Using PET-OMat-S in UPET 0.3.1, we calculate the density of 14 crystals of four elements one by one until we find a density of 6.91 g/cm³ within 0.30 g/cm³. For each candidate we already have the mean atomic mass, which is shown here.

| candidate | structure | mean atomic mass (u) |
|---|---|---|
| ZrHf2WN4 | Cmmm | 86.0 |
| MnFe2Ni5Pt4 | P4mm | 103.4 |
| HfTiPb2N4 | Cm | 87.1 |
| Sr2Cu2SiGe | Pmm2 | 67.2 |
| Co2NiRhRu | Cm | 76.1 |
| Zn2FeRu3Ge2 | I4mm | 79.4 |
| Sr2TaAlO6 | Fm-3m | 47.9 |
| B8Bi3SbAs4 | I-4m2 | 70.9 |
| ZrCo6Pt4Si2 | P-6m2 | 98.6 |
| Ge2SnPb2C | I-4m2 | 115.1 |
| Cs2Ge2I3Br3 | Pmmm | 103.1 |
| Rb4PdPtC4 | C2/m | 69.1 |
| Be3InAs2P | P-6m2 | 46.1 |
| CsAlC2O6 | R-3 | 28.0 |

Previous results for crystals of four elements indicate that the density is mostly higher when the mean atomic mass is higher. That helps us choose among the candidates.

We start with MnFe2Ni5Pt4 and obtain 13.44 g/cm³.

That is too high, so the next candidate has a lower mean atomic mass: Be3InAs2P, with 46.1 u. It gives 4.44 g/cm³.

Drawing a straight line through the last two results, we expect the target at a mean atomic mass of roughly 61.8 u. We take Sr2Cu2SiGe (67.2 u) and obtain 4.79 g/cm³.

The result is below target, so Zn2FeRu3Ge2, with a higher mean atomic mass of 79.4 u, is next. It gives 9.64 g/cm³.

The linear estimate through the last two points is a mean atomic mass of about 72.5 u. We calculate B8Bi3SbAs4, whose mean atomic mass of 70.9 u is closest, and get 6.93 g/cm³.

We have found the crystal we were looking for, after five runs.